Which of 14 films that contain magnesium has an ionisation energy of 6.856 eV within 0.100 eV? Candidates are calculated one at a time with HSE06@PBE in GPAW. Structural relaxation was done separately, with r2SCAN, prior to these calculations.

Band gap for each candidate, from earlier calculations:

| candidate | crystal structure | film | band gap (eV) |
|---|---|---|---|
| KMgBi(100) | P4/nmm | 12.2 Å | 0.897 |
| Ba2MgSO6(110) | Fm-3m | 5.5 Å | 3.147 |
| SrMgSe2(110) | P4/mmm | 5.9 Å | 2.342 |
| MgCdTe2(11-20) | R3m | 6.9 Å | 2.591 |
| Mg4Se3S(11-20) | P-6m2 | 6.7 Å | 3.200 |
| MgCdSe2(11-20) | R3m | 4.3 Å | 3.321 |
| MgPbSeS(11-20) | P-6m2 | 7.9 Å | 2.290 |
| MgBeHgS3(11-20) | P3m1 | 5.8 Å | 3.095 |
| NaMgSb(001) | P4/nmm | 7.6 Å | 1.796 |
| MgHg2Te3(100) | I-4m2 | 6.9 Å | 1.692 |
| MgSiN2(010) | Pna2_1 | 6.5 Å | 3.972 |
| MgZn4S5(100) | Imm2 | 5.7 Å | 3.735 |
| MgCd2Te2Se(010) | Cm | 6.7 Å | 2.570 |
| MgTe2(110) | Pa-3 | 9.9 Å | 1.792 |

For films that contain magnesium, earlier results show that those with a larger band gap mostly have a higher ionisation energy. The next candidate is chosen on this basis. Candidate 1: KMgBi(100). Result: 3.830 eV. To raise the value, a crystal with a larger band gap is taken: MgZn4S5(100), at 3.735 eV. Its result is 6.848 eV. This crystal is the one sought. The search is complete.